Using MACE-MPA-0 in MACE 0.3.16, we look for the biaxial strain in the (0001) plane that brings the in-plane stress of Zn2CdO3 (P3m1) to -3.48 GPa, within 0.30 GPa. What we have to work with is a fixed set of settings, namely -2, -1, +1 and +2 %.

Beginning at +1 %, the result is 1.54 GPa.

What we have so far is too high. Physics helps here: more stretching needs more tensile stress. Following that, the next setting is -2 %, and it gives -3.30 GPa.

That is within the tolerance of the target, so the search stops here.